## Finding the biaxial strain in the (001) plane at which Cu5AuSn4Bi2 (Cm) reaches a given density

The task is to find the biaxial strain in the (001) plane that brings the density of Cu5AuSn4Bi2 (Cm) to 9.89 g/cm³, within 0.01 g/cm³. Each run is a calculation with PBEsol in SIESTA 5.4.2. Calculations are available only at the following settings: -2.25, -1.5, -0.75 and 0 %.

The first setting is −1.5 %. It gives 9.81 g/cm³.

So far the result is too low. It is known that stretching a crystal usually lowers its density. The search therefore moves to −2.25 %. The value there is 9.89 g/cm³.

The target of 9.89 g/cm³ is thus met. The search required two runs.